At which biaxial strain in the (10-10) plane does the mean nearest-neighbour distance of Al4GaInN6 (P3m1) reach 1.902 Å, to within 0.001 Å? Calculations with LDA in VASP answer the question. The available runs cover 0, +1, +2 and +3 % and nothing in between.

At +1 %, the first calculation yields 1.911 Å.

The value so far is too high. Since stretching a crystal usually moves its atoms apart, the next setting to try is 0 %, which gives 1.902 Å. With the target reached within the tolerance, no further runs are needed. In total the search took two runs.